The task: find the biaxial strain in the (001) plane that gives NiCu2Ag3Sn2 (Pmm2) a density of 10.073 g/cm³, within 0.006 g/cm³. We calculate with LDA in CP2K. The runs exist for -2.25, -1.5, -0.75 and 0 %, and for no other settings.

We start at 0 %. The result is 10.024 g/cm³. Here stretching a crystal usually lowers its density. Our result is too low, so -0.75 % is the sensible next step. It yields 10.072 g/cm³. That is close enough to 10.073 g/cm³, and we stop here after two runs.